## Setting number of layers so that GaSe (P-6m2) has the wanted band gap

Question: at which number of layers does the band gap of GaSe (P-6m2) reach 1.981 eV, within 0.050 eV? Answered with HSE06@PBE calculations in GPAW 26.7.0. Before the calculations, each structure was relaxed using PBE+D3(BJ). The available settings are 1, 2, 3 and 4 layers, and no runs can be made at other values.

First run at 2 layers: 2.221 eV. This is too high, but one point gives no direction. Trying 1 layer, which gives 2.846 eV. That went the wrong way. Trying 4 layers instead gives 1.803 eV. The target lies between the results at 2 layers and 4 layers, so the next run is at 3 layers: 1.946 eV. This is within the tolerance, so the search ends.